## Search over biaxial strain in the (100) plane for a chosen maximum atomic spin moment of TaFePb2O6 (P4/mmm)

A maximum atomic spin moment of 3.578 μB, within 0.010 μB, is targeted for TaFePb2O6 (P4/mmm) by varying the biaxial strain in the (100) plane. All runs were made in VASP 6.6.1 with PBE. It should be kept in mind that calculations are possible at -2, -1, 0, +1 and +2 % and at no other settings.

Starting at +1 %, the result is 3.556 μB. This is too low, and from one run the direction to go is not known, so a second run is made at 0 %. It gives 3.518 μB. From a straight line through the two most recent results, the target should be met near +1.6 %. The run was made at +2 %, the nearest possible setting, giving 3.580 μB. The target of 3.578 μB is thus met within tolerance, and the search stops here.

The table below lists every run mentioned above, in the sequence in which the runs were made.

| strain (%) | max. spin moment of an atom (μB) |
|---|---|
| 1 | 3.556 |
| 0 | 3.518 |
| 2 | 3.580 |